This search concerns Si2GeO6 (C222): which strain along [100] under uniaxial stress gives a transverse strain of 0.519 %, within 0.050 %? Each run is a rigid-ion Morse calculation in LAMMPS. The settings available for the runs are -1.6, -0.8, +0.8 and +1.6 %, and no others.

At −0.8 %, the first result is 0.263 %. So far the result is too low. We know that a crystal that is stretched in one direction usually shrinks across it, so the next run uses −1.6 %. It gives 0.530 %.

The value lies within the tolerance of the target, so no further runs are needed. For exactly 0.519 %, interpolation between the runs suggests a setting of about −1.567 %.